We run UPET 0.3.1 with PET-OMat-S at several values of the share of Ni replaced by Pt until the lattice parameter c of Ni8Si7Ge (Pm) lies within 0.030 Å of 11.379 Å. The setup permits runs at 0, 37.5, 62.5, 87.5 and 100 %. No intermediate or further settings enter the calculation.

We begin with a run at 100 %. It gives 11.956 Å. The first run uses the outermost setting and returns a value that is too high, so every remaining candidate lies on one side of it. The next run uses 62.5 % and gives 11.848 Å. Since the last step helps but does not reach the target, we move on to 37.5 % and find 11.760 Å. The direction is right and the step too small. We run next at 0 %, which yields 11.392 Å. The value falls within the tolerance. We stop the search.